## Search over biaxial strain in its plane for a set band gap of ZrPbBr6 (single layer)

ZrPbBr6 (single layer): which biaxial strain in its plane gives a band gap of 4.10 eV, to within 0.01 eV? Calculations with HSE06@PBE in GPAW should answer this. Structures were relaxed beforehand with r2SCAN. Only -3, -1.5, 0, +1.5 and +3 % can be run, and nothing else is available.

Starting at 0 % gives 4.06 eV.

Result below target, direction not yet known. A further run at +1.5 % gives 4.10 eV.

This is close enough to 4.10 eV, so the search ends here, after two runs.